Locating the share of Cd replaced by Zn at which CdS (zinc blende) reaches a target volume per atom

For CdS (zinc blende), we vary the share of Cd replaced by Zn until the volume per atom matches 19.259 Å³ within 0.300 Å³. All runs use PBEsol in VASP. The available settings are limited to 0, 25, 50, 75 and 100 %.

Our starting point is 25 %, with a result of 23.288 Å³. The value exceeds the target. To find the direction, we run a second calculation at 75 %, which gives 20.534 Å³. A linear estimate from the last two runs places the target near 98 %. We run the closest available setting, 100 %, and obtain 19.226 Å³. This value is within the tolerance, which ends the search.